This section searches 12 crystals of four elements for one whose band gap is 1.536 eV, within 0.200 eV. Each candidate is calculated separately with MS2 in VASP. The crystal structures were relaxed beforehand with PBE, a different method from the one used for these values.

For each candidate, the mean atomic mass is known in advance. The values are:

| candidate | mean atomic mass (u) |
|---|---|
| AlInI6O18 (P3) | 45.81 |
| ZrHfGe2S8 (P2) | 55.95 |
| Ga2In3Sb3As2 (R3m) | 99.90 |
| Y4MgScOs2 (R-3m) | 100.67 |
| LaLuAl2O6 (R32) | 46.38 |
| AlGaIn2N4 (P3m1) | 47.80 |
| NbWCN (Pmm2) | 75.69 |
| Ta2NbMoC4 (R3m) | 74.85 |
| Sr2ZrSnO6 (I4/m) | 48.12 |
| Lu4Al3GaO12 (R3) | 52.13 |
| Ba2Hf2Te3Se3 (P-6m2) | 125.14 |
| Ba2TaBiO6 (Amm2) | 76.06 |

Earlier results for crystals of four elements show that a higher mean atomic mass mostly goes with a smaller band gap. This tendency guided the choice of candidates.

1. The first calculation, for Ba2TaBiO6, yields a band gap of 1.063 eV.
2. To raise the result, a candidate with a lower mean atomic mass is selected: Ta2NbMoC4 (74.85 u), giving 0.000 eV.
3. Contrary to the rule of thumb, Ta2NbMoC4 gives a value further from the target. The mean atomic mass is therefore not the sole factor, and the search goes on. Since the result is too low, ZrHfGe2S8 is chosen next for its lower mean atomic mass of 55.95 u. Its calculated value is 1.594 eV.

This crystal is therefore the one sought.